# The lattice parameter b of AlGaIn2Sb4 (Cm) as a function of share of Sb replaced by As

The task is to find the share of Sb replaced by As at which AlGaIn2Sb4 (Cm) has a lattice parameter b of 4.46 Å, to within 0.02 Å. Calculations with PBEsol, run in Quantum ESPRESSO, are used for this. The admissible settings are 0, 25, 50, 75 and 100 %, and no values between them are computed.

Starting at 75 %, the calculation gives 4.23 Å.

The result falls short of the target, but from one run alone the direction of change is unknown. A second run at 50 % gives 4.32 Å.

A straight line through the last two runs reaches the target at about 11 %. The nearest available setting is 0 %, which gives 4.47 Å.

The result lies within the tolerance of the target value, and the search stops after three runs.

The table below lists all runs described above, in the order in which they were made.

| share replaced (%) | b (Å) |
|---|---|
| 75 | 4.23 |
| 50 | 4.32 |
| 0 | 4.47 |